The task is to find, among 12 films that contain germanium, one whose ionisation energy is 6.631 eV, within 0.080 eV. I calculate candidates one by one with PBEsol in VASP 6.6.1. Earlier calculations give the mean nearest-neighbour distance for each candidate, listed below.

```
candidate        crystal structure                               film  mean nearest-neighbour distance (Å)
GeSn2N4(010)                P2_1/m                              6.6 Å                                 1.89
MgGeN2(11-20)                  R3m                              4.8 Å                                 1.84
GeSnO4(100)                 Pmn2_1                              7.7 Å                                 1.90
Cu2GeSe3(100)                 Imm2                              4.0 Å                                 2.32
SiGeN2O(010)                    Cm                              8.9 Å                                 1.69
Sc2GeTe3Se(100)               Imm2                              8.6 Å                                 2.69
Si2GeN4(010)                P2_1/m                              5.9 Å                                 1.69
Si3GeC2(100)                  Imm2                              8.0 Å                                 1.95
Li2GePbS4(100)               I-42m                              9.7 Å                                 2.36
Ge3Cl(111)                       –  10 Å, H-capped, Cl at the surface                                 2.30
GeTe(100)                rock salt                             17.9 Å                                 2.79
Ag2GeS3(100)                Cmc2_1                             17.5 Å                                 2.30
```

I let earlier results for films that contain germanium guide the choice. In those, the ionisation energy is mostly lower where the mean nearest-neighbour distance is larger.

1. For Ag2GeS3(100), the first candidate, the ionisation energy comes out at 5.582 eV.
2. The value is too low. Next is GeSn2N4(010), with a smaller mean nearest-neighbour distance of 1.89 Å, and it gives 5.886 eV.
3. The result falls short, so a crystal with a smaller mean nearest-neighbour distance comes next. For SiGeN2O(010) (1.69 Å) I get 6.584 eV.

That is within the tolerance, so this is the crystal the search was for.